The share of Hf replaced by Zr is varied until the calculated bulk modulus of HfN (rock salt) comes within 1 GPa of 276 GPa. All runs use PBEsol in VASP 6.6.1. The setting can take only the values 0, 25, 50, 75 and 100 %, and no others are available for calculation.

The initial run is made at 0 % and gives 294 GPa. At the limit of the range the value obtained was higher than required. The search therefore moves inward to 25 %, for which the calculation gives 287 GPa. A straight line through the last two runs reaches the target at about 64 %. The nearest available setting, 75 %, gives 276 GPa. This result lies within the tolerance, and the search ended.